Density as a selection criterion for crystals of four elements

Which of 14 crystals of four elements has a density of 3.601 g/cm³, within 0.200 g/cm³? The density is calculated with CHGNet 0.3.0 in the chgnet package, one candidate at a time.

The mean atomic mass of each candidate is known beforehand. The values are:

| candidate | structure | mean atomic mass (u) |
|---|---|---|
| BaCaSeO | P4/mmm | 68 |
| MgCd3Sn4O8 | P3m1 | 60 |
| AlB4SbAs4 | Cm | 49 |
| PtIrSiGe | P2_1/m | 122 |
| SrGaSnH | P3m1 | 69 |
| SrMnInO4 | I4mm | 46 |
| KHf2FeO6 | Amm2 | 55 |
| Sc2AlIn3N6 | P1 | 45 |
| MgZrOs2C4 | P4mm | 68 |
| Ba2HfTiO6 | Fm-3m | 60 |
| HfSiGeO6 | P2 | 42 |
| LaRu2BiO6 | R32 | 65 |
| CdHgTeSe | R3m | 130 |
| KZrCuS3 | Cmcm | 48 |

The choice is guided by a trend seen in earlier results for crystals of four elements: where the mean atomic mass is higher, the density is mostly higher.

For Ba2HfTiO6, chosen first, the result is 7.099 g/cm³.

The value is too high. Moving to a lower mean atomic mass, we calculate HfSiGeO6, whose mean atomic mass is 42 u, and obtain 3.782 g/cm³.

Its result lies within the tolerance, so this is the crystal that was looked for.